Which of 9 crystals of space group Ccce has a lattice parameter c of 6.3323 Å, within 0.0400 Å? Candidates are calculated one by one, using PBE in the unnamed code.

The mean atomic mass of each candidate is already known and is listed below.

| candidate | mean atomic mass (u) |
|---|---|
| Ga4Au | 95.2 |
| NiSn4 | 106.7 |
| AuSb4 | 136.8 |
| Ga4Ag | 77.4 |
| IrSn4 | 133.4 |
| PdSn4 | 116.3 |
| AuSn4 | 134.4 |
| CuSn4 | 107.7 |
| ZnGa4 | 68.9 |

Earlier results for crystals of space group Ccce show that those with a higher mean atomic mass mostly have a larger lattice parameter c. This guides the choice of candidates. We began with Ga4Ag, which gives 5.7206 Å. Next comes CuSn4, chosen for its higher mean atomic mass of 107.7 u because the last result was too low, and it yields 6.3963 Å. From the last two results, a linear estimate puts the target at a mean atomic mass of roughly 104.8 u. Among those left, NiSn4 is nearest with 106.7 u. It yielded 6.3508 Å. This is the crystal sought, and the search ends after three runs.